Aim of this experiment: find, among 15 crystals of space group R-3m, one with a mean nearest-neighbour distance of 2.86 Å (tolerance 0.04 Å). Method: PBE+D3(BJ) in VASP, one candidate after the other.

For every candidate, the mean atomic mass is known beforehand. It is given in the following table.

```
candidate  mean atomic mass (u)
Ca2P                       37.0
InAgO2                     63.7
GaS                        50.9
Ba2P                      101.9
Sn2SeS3                    68.8
Sr2N                       63.1
Bi2S3                     102.8
CaSi2                      32.1
InAuCl4                    75.6
NiO2                       30.2
FeNiO4                     29.8
MoS2                       53.4
HgBr2                     120.1
GaCl                       52.6
NbO2                       41.6
```

Earlier results for crystals of space group R-3m show that those with a higher mean atomic mass mostly have a larger mean nearest-neighbour distance. This guides the choice of the next candidate.

1. The first calculation, for InAuCl4, gives 2.31 Å.
2. The result is below the target. We therefore choose a candidate with a higher mean atomic mass, namely HgBr2 (120.1 u), and obtain 2.84 Å.

Hence this crystal is the one we set out to find, and the search ends.